We want to find the biaxial strain in the (0001) plane that brings the minimum optical phonon frequency of PtSe2 (CdI2 type) to 161.8 cm⁻¹, give or take 0.8 cm⁻¹, using vdW-DF-C09 in SIESTA. Runs can be done at -1.2, 0, +1.2 and +2.4 %, but not at any setting in between or beyond.

A first calculation at 0 % yields 166.2 cm⁻¹.

We are above the target, and with only one run we cannot say which way to go. Trying +2.4 % gives 151.4 cm⁻¹.

A straight line through the last two runs reaches the target at about +0.7 %. The nearest available setting is +1.2 %, which gives 161.4 cm⁻¹.

That falls close enough to 161.8 cm⁻¹, and the search is done.